We looked for the biaxial strain in the (001) plane that brings the density of HfSi2SnO8 (Imm2) to 6.69 g/cm³, with a tolerance of 0.01 g/cm³, using PET-OMAD-S in UPET. Only the settings -0.8, 0, +0.8 and +1.6 % were possible for the runs.

We started at +1.6 % and got 6.46 g/cm³. Since stretching a crystal usually lowers its density and our value was too low, it made sense to try 0 % next. That run gave 6.61 g/cm³. Drawing a straight line through the last two results puts the target near -0.85 %, so we ran the closest available setting, -0.8 %, and got 6.69 g/cm³. This meets the target of 6.69 g/cm³ within the tolerance, which ends the search.